At which biaxial strain in the (0001) plane does the density of states near the Fermi level of VReTe2S2 (P-6m2) attain 0.49 states/eV per atom, within a tolerance of 0.01 states/eV per atom? This question is addressed by PBE+D3(BJ) calculations in VASP. Runs could be performed exclusively at -1.5, -0.75, 0, +0.75 and +1.5 %, and no intermediate settings were considered.

The first run, at +1.5 %, gives 0.60 states/eV per atom. A result that is too high at the outermost setting leaves only one direction open. The subsequent run therefore used 0 %, for which the value was 0.53 states/eV per atom. A linear estimate from the last two runs gives about −0.86 %. The nearest setting that can be used is −0.75 %, yielding 0.51 states/eV per atom. The straight line through the preceding two runs meets the target at roughly −1.50 %. At the nearest available setting, −1.5 %, the result is 0.49 states/eV per atom. The value thus meets the target of 0.49 states/eV per atom within the stated tolerance, and the search ends here after four runs.

For reference, the complete sequence of runs is given in the following table.

| strain (%) | DOS within 0.2 eV of the Fermi level (states/eV per atom) |
|---|---|
| 1.5 | 0.60 |
| 0 | 0.53 |
| −0.75 | 0.51 |
| −1.5 | 0.49 |